### Finding a target density for Zr3TiO8 (P-4m2) by varying the pressure

Here we search for the pressure that gives Zr3TiO8 (P-4m2) a density of 5.842 g/cm³, with a tolerance of 0.009 g/cm³, by running PBEsol calculations in VASP. Runs are available at 0, 2, 4 and 6 GPa and at no other settings.

We start at 0 GPa and get 5.781 g/cm³.
Our current value is too low. Because pressure raises the density, the next run uses 2 GPa, and the result is 5.843 g/cm³.
This is within the tolerance of the target, so the search ends here after two runs.
An interpolation between the runs puts the exact target of 5.842 g/cm³ at about 1.97 GPa.